We want the uniaxial strain along z that brings the minimum direct gap of K2S (antifluorite) to 2.44 eV, with a tolerance of 0.01 eV. To find it, we run calculations with PBE in the unnamed plane-wave code at several settings. For this exercise, a calculation can be done at -3, -2.5, -1.5, -1, -0.5, 0, +0.5, +1, +1.5, +2.5 and +3 %, but not in between or beyond these values.

The first run, at 0 %, gives 2.50 eV.

Since the result is too high and one point says nothing about the trend, we also try +1.5 %. This gives 2.44 eV. That is within the tolerance of the target, so no further runs are needed.